**Crystals of three elements: locating a target elastic constant C12**

The target is an elastic constant C12 of 55 GPa, within 2 GPa, among 11 crystals of three elements. Each candidate is calculated in turn with r2SCAN+D3(BJ), using the unnamed code.

From earlier calculations, the volume per atom of every candidate is already known:

| candidate | volume per atom (Å³) |
|---|---|
| Al4Se3S (P3m1) | 24.12 |
| AgInTe2 (I-42d) | 33.47 |
| ScInN2 (P3m1) | 14.78 |
| HfMoS4 (P-6m2) | 19.89 |
| Zn3CdSe4 (P-43m) | 23.77 |
| GeSeS (P3m1) | 21.28 |
| In2TeSe (R3m) | 32.62 |
| PtSnS4 (P3m1) | 21.07 |
| LaIO (P4/nmm) | 26.40 |
| SrCa2F6 (I4/mmm) | 14.17 |
| ZrTeSe (P-3m1) | 28.14 |

Earlier results for crystals of three elements show that those with a larger volume per atom mostly have a lower elastic constant C12. This guides the choice among the candidates.

The search opens with ScInN2, whose elastic constant C12 comes out as 130 GPa.

With the result too high, ZrTeSe is chosen for its larger volume per atom of 28.14 Å³. It returns 18 GPa.

Joining the two latest results by a straight line points to a volume per atom of roughly 23.73 Å³. Zn3CdSe4, with 23.77 Å³, is nearest among those left and yields 54 GPa.

This is the crystal the search was looking for, found after three runs.